# Finding the biaxial strain in the (0001) plane that gives ScAlO3 (R3c) a desired mean nearest-neighbour distance

Calculations with rigid-ion Morse in LAMMPS are used to determine the biaxial strain in the (0001) plane at which ScAlO3 (R3c) reaches a mean nearest-neighbour distance of 1.8779 Å, allowing a deviation of 0.0010 Å. Calculations are available only at -1.6, -0.8, 0, +0.8 and +1.6 %, so the answer can be given only in terms of these settings.

Starting at 0 %, the first run returns 1.8755 Å.
It is established that stretching a crystal usually moves its atoms apart. As the value found up to this point is too low, the search continued at +0.8 %, where the calculation gave 1.8816 Å.
The search ends without a setting that meets the tolerance. The target of 1.8779 Å lies between the results at the neighbouring settings 0 % and +0.8 %, yet neither comes close enough, the nearer being 0 % with 1.8755 Å. A straight line between the two results would reach the target at about +0.31 %.